At which biaxial strain in the (0001) plane does the density of Ce2SO2 (P-3m1) come to 6.315 g/cm³, within 0.010 g/cm³? Calculations with PBEsol in GPAW 26.7.0 are used to answer this. Calculations are available only at the following settings: 0, +1, +2 and +3 %.

Starting at 0 %, the calculation returns 6.471 g/cm³. It is known that stretching a crystal usually lowers its density. As the value was too high, the search moved to +1 %, and the result was 6.392 g/cm³. A straight line through the last two runs reaches the target at about +2.0 %. The nearest available setting is +2 %, which gives 6.316 g/cm³. This meets the target within the tolerance. In total, three runs were needed.

The runs described above are given in the table below in chronological order.

```
strain (%)  density (g/cm³)
0                     6.471
1                     6.392
2                     6.316
```